The task is to find the pressure at which TaSiC2 (P6_3mc) has a lattice parameter c of 11.18 Å, within 0.01 Å. The calculations are carried out with PET-OMat-S in UPET. The runs are restricted to 0, 3, 6, 9 and 12 GPa, and no other settings can be used.

The first run, at 0 GPa, gives 11.23 Å. The value so far is too high. Since pressure usually shortens the lattice parameters, the next setting should be 6 GPa, which gives 11.13 Å. A linear estimate from the last two runs puts the target at about 3.0 GPa. The nearest setting we can use is 3 GPa, giving 11.18 Å. The target of 11.18 Å is met within the tolerance, and the search ends here.